Finding the share of Si replaced by Ge that gives SiO2 (P6_322) the wanted volume per atom

We want to find the share of Si replaced by Ge at which SiO2 (P6_322) has a volume per atom of 18.041 Å³, within 0.100 Å³. The runs are done with PBE in CP2K 2026.2. Keep in mind that calculations are available only at 0, 25, 50, 75 and 100 %, so the answer has to be one of these settings.

The first run, at 50 %, gives 16.880 Å³. The value is below the target. With only one point we cannot yet tell the direction, so we try 25 %, which gives 16.512 Å³.

The direction was wrong. On the other side, at 75 %, we find 17.482 Å³. Since the last step helped but did not reach the target, we push on to 100 % and get 18.068 Å³. This is within the tolerance, so the search stops here.

The following table gathers every run from the steps above, in the order they were made.

| share replaced (%) | volume per atom (Å³) |
|---|---|
| 50 | 16.880 |
| 25 | 16.512 |
| 75 | 17.482 |
| 100 | 18.068 |